The task is to find which of 13 crystals that contain lithium has a Debye temperature of 452 K, within 10 K. The Debye temperature is calculated one candidate at a time with PET-MAD-S 1.6+D3(BJ) in UPET 0.3.1. From earlier calculations, the mean nearest-neighbour distance of each candidate is already known:

```
candidate   structure  mean nearest-neighbour distance (Å)
LiAgH2         Pmn2_1                                 1.85
LiAsH6            R-3                                 1.65
Li2LaBiS4        C2/m                                 2.68
LiWAsO6          Imma                                 1.90
NaLi2F3          Immm                                 2.00
Li5Br2Cl3        R-3m                                 2.59
SrLi2HfGe2      P-62m                                 2.74
LiBiTeO6         Imma                                 2.01
Li2Zn2AsP       P-4m2                                 2.48
LiIn3P2Te2      P-4m2                                 2.61
LiMoBiO6         Imma                                 2.00
Li2VBiO6           R3                                 1.88
LiBiF4           R-3m                                 2.19
```

For crystals that contain lithium, earlier results suggest a trend: the mean nearest-neighbour distance and the Debye temperature tend to move in opposite directions, so those with a larger mean nearest-neighbour distance mostly have a lower Debye temperature. This guides which one to pick.

Starting with LiIn3P2Te2, the calculated Debye temperature is 216 K. The result is below the target. I therefore moved to a crystal with a smaller mean nearest-neighbour distance, namely LiWAsO6 (1.90 Å), which gives 618 K. A linear estimate from the last two runs gives a mean nearest-neighbour distance of roughly 2.19 Å. The nearest crystal still available is LiBiF4 (2.19 Å), with a result of 253 K. A straight line through the last two results puts the target at a mean nearest-neighbour distance of about 2.03 Å. Of the crystals left, LiBiTeO6 comes nearest (2.01 Å), and it gives 458 K. This crystal is the answer, since its result is within the tolerance of the target.